At which pressure does the mean nearest-neighbour distance of Co3Ni5B4 (Amm2) reach 2.0745 Å, to within 0.0008 Å? Calculations with PBE in VASP are used to find out. A run may be requested at 0, 2, 4, 6 and 8 GPa, but not at any other setting.

At 8 GPa, the starting point, the result is 2.0577 Å. The value so far is too low. Since pressure usually brings the atoms closer together, the next setting to try is 4 GPa, which gives 2.0658 Å. A linear estimate from the last two runs puts the target at roughly -0.3 GPa. We therefore run at 0 GPa, the closest available setting, and obtain 2.0742 Å. Since this is close enough to 2.0745 Å, the search ends at this point.